**Selection of a crystal by density of states near the Fermi level from crystals of space group Cm**

We sought, among 17 crystals of space group Cm, a crystal with a density of states near the Fermi level of 0.48 states/eV per atom to within 0.02 states/eV per atom. Candidates were calculated one after another with PBEsol using SIESTA. Prior to these calculations, the geometries were relaxed with r2SCAN. The following table gives the known mean atomic mass of each candidate.

| candidate | mean atomic mass (u) |
|---|---|
| Si3GeSnC3 | 39 |
| WMoSi2Ge2 | 80 |
| AlB3SbN3 | 28 |
| Ta4VCN4 | 84 |
| AlB3AsN3 | 22 |
| WMo2Si5Ge | 65 |
| NbW4Mo2 | 146 |
| W4MoC5 | 89 |
| Al2GaAuSb4 | 101 |
| LaAl2GaSb4 | 94 |
| Ta2Nb2CN3 | 75 |
| ZrW3Si5 | 87 |
| SiC | 20 |
| InPtRuSb | 133 |
| NbMo2Si5Ge | 55 |
| TaW3Si5 | 97 |
| Ni3Sn3Bi | 106 |

Earlier results for crystals of space group Cm show that those with a higher mean atomic mass mostly have a higher density of states near the Fermi level. This trend was used to guide the choice among the candidates.

We began with ZrW3Si5, for which the density of states near the Fermi level is 0.39 states/eV per atom. With the value below the target, the search moved to Al2GaAuSb4, a crystal with a higher mean atomic mass (101 u), which gives 0.39 states/eV per atom. The value lies below the target. The next candidate, Ni3Sn3Bi, has a higher mean atomic mass of 106 u and gives 0.47 states/eV per atom. This crystal thus satisfies the target of 0.48 states/eV per atom within the tolerance and is the one sought.